## Which of the crystals with the rock-salt structure meets a target maximum zone-centre phonon frequency without LO shift

The aim is to find, among 13 crystals with the rock-salt structure, one with a maximum zone-centre phonon frequency without LO shift of 415.5 cm⁻¹, give or take 10.0 cm⁻¹. Candidates are calculated one by one with PBEsol in GPAW. Earlier calculations already give the bulk modulus of each candidate:

\begin{tabular}{lr}
\hline
candidate & bulk modulus (GPa) \\
\hline
LaS & 90 \\
YAs & 83 \\
VC & 324 \\
BaO & 77 \\
GaAs & 86 \\
LaSe & 78 \\
WC & 392 \\
MgSe & 65 \\
MgTe & 50 \\
YS & 105 \\
AgCl & 58 \\
ZnSe & 84 \\
TaN & 359 \\
\hline
\end{tabular}

For crystals with the rock-salt structure, earlier data suggest the bulk modulus and the maximum zone-centre phonon frequency without LO shift mostly rise together: a higher bulk modulus usually means a higher maximum zone-centre phonon frequency without LO shift. This steers the search.

First up is BaO, which gives 94.9 cm⁻¹. Too low, so the next pick has a higher bulk modulus. That is TaN, at 359 GPa, and it comes out at 416.6 cm⁻¹. This crystal meets the target, so the search is done.